### Matching a desired effective electron mass within crystals that contain caesium

An effective electron mass of 0.391 mₑ, within 0.009 mₑ, was sought among 12 crystals that contain caesium by calculating one candidate at a time with LAK in VASP. For each candidate, the minimum direct gap is known from previous calculations and is shown in the table below.

| candidate | structure | minimum direct gap (eV) |
|---|---|---|
| CsSrH3 | cubic perovskite | 3.34 |
| CsCdCl3 | cubic perovskite | 3.27 |
| Cs4CdPb3Br12 | Im-3m | 3.13 |
| Cs4GePb3Br12 | Im-3m | 2.02 |
| Cs4CaPb3Br12 | Im-3m | 3.13 |
| CsZnP | P-6m2 | 1.17 |
| CsZnAs | P-6m2 | 0.81 |
| CsCdBr3 | P6_3/mmc | 3.62 |
| CsS3F | R3m | 2.14 |
| CsBaBr3 | Pnma | 4.90 |
| Cs2AgSbCl6 | Fm-3m | 2.91 |
| CsF | rock salt | 6.05 |

Earlier results for crystals that contain caesium show that those with a larger minimum direct gap mostly have a larger effective electron mass. This relation was used to guide the choice of candidates.

For CsCdBr3, the first candidate, the calculation gave 0.352 mₑ.

A crystal with a larger minimum direct gap was needed after this low value, and CsBaBr3, at 4.90 eV, was calculated, giving 0.389 mₑ.

This crystal is thus the one that was looked for, and no further candidates were calculated.